Matching a set defect formation energy within point defects in crystals that contain oxygen

Candidates: 12 point defects in crystals that contain oxygen. Target: a defect formation energy of 5.54 eV, within 0.30 eV. Method PBE+D3(BJ), code VASP 6.6.1, one candidate per run.

Earlier calculations give the outward shift of the neighbours of each candidate:

\begin{tabular}{lrrr}
\hline
candidate & crystal structure & defect & mean outward shift of neighbours (Å) \\
\hline
PtIrO4 & P-3m1 & O vacancy (next to 3 Ir), cell of 23 atoms & -0.1 \\
NaBH8O7 & P-1 & O vacancy (site 5 of 7), cell of 33 atoms & -1.0 \\
V2O5 & Pmmn & O vacancy (3-fold site), cell of 27 atoms & -0.1 \\
Sb2Te2O & C2/m & Sb-on-Te antisite (site 2 of 2), cell of 30 atoms & -0.1 \\
Mg3H4O5 & P-3m1 & H vacancy (site 2 of 2), cell of 47 atoms & -0.2 \\
CeZrS2O2 & R3m & Ce vacancy, cell of 23 atoms & 0.1 \\
CdH2O2 & P-3m1 & Cd vacancy, cell of 29 atoms & 0.2 \\
Mg4H2O5 & P-3m1 & O vacancy (site 2 of 3), cell of 43 atoms & -1.0 \\
MgPbO2 & P4mm & O vacancy, cell of 31 atoms & 0.2 \\
ZnAl2SiO6 & P-3m1 & Si-on-Zn antisite, cell of 40 atoms & -0.3 \\
Mg2ZnO3 & P-3m1 & O vacancy (next to 6 Mg), cell of 23 atoms & 0.0 \\
SbOF & Pnma & Sb vacancy, cell of 23 atoms & 0.3 \\
\hline
\end{tabular}

For point defects in crystals that contain oxygen, previous results link a larger outward shift of the neighbours to a higher defect formation energy in most cases, which informs the next choice.

For the O vacancy in Mg4H2O5, the first candidate, the defect formation energy comes out as 3.94 eV. The result falls short of the target. Next is a crystal with a larger outward shift of the neighbours, the Si-on-Zn antisite in ZnAl2SiO6 (−0.3 Å), which gives 0.19 eV. Against expectation, the Si-on-Zn antisite in ZnAl2SiO6 moved the result away from the target. The outward shift of the neighbours is a rough guide only. To bring the value up, the Sb vacancy in SbOF is taken next, with a larger outward shift of the neighbours of 0.3 Å. It gives 5.60 eV. This crystal meets the criterion, so no further candidates are checked.